Crystals that contain germanium screened for band gap

Which of 12 crystals that contain germanium has a band gap of 3.44 eV, within 0.10 eV? The band gap is calculated with TASK in GPAW, one candidate at a time. The crystal structures were relaxed beforehand with r2SCAN.

The following table gives the mean atomic mass, known in advance, for all candidates:

```
candidate             mean atomic mass (u)
Ge2Sn2TeSe3 (P4/mmm)                  93.4
GeSiC2 (P-4m2)                        31.2
Mg3ZnGe2O8 (R-3m)                     29.4
MgGeSnO5 (Amm2)                       37.0
Hf2SiGeO8 (I-4)                       48.8
Zn2GeSnO6 (R3)                        41.8
Si7Ge (I-42m)                         33.7
Ru2Ge3 (P-4c2)                        84.0
GeTe (R3m)                           100.1
Ba2SiGeN4 (I-4)                       53.9
ZnGeO3 (R-3)                          37.2
Ga2CdGeAs4 (I-42m)                    78.0
```

Earlier work on crystals that contain germanium links mean atomic mass to band gap. A higher mean atomic mass mostly comes with a smaller band gap. The choice of candidates follows this.

We start with ZnGeO3, which gives 4.06 eV. This is too high. The next candidate should have a higher mean atomic mass. Hf2SiGeO8, at 48.8 u, gives 6.02 eV. With Hf2SiGeO8, the value went the wrong way. The mean atomic mass alone does not decide the outcome. We go on. Since the result is too high, the next choice is Ru2Ge3, with a higher mean atomic mass of 84.0 u. The calculation gives 0.41 eV. The result is below the target, so we pick a crystal with a lower mean atomic mass. This is Ba2SiGeN4, with 53.9 u. It yields 3.48 eV. This crystal is the one we were looking for. The search ends after four runs.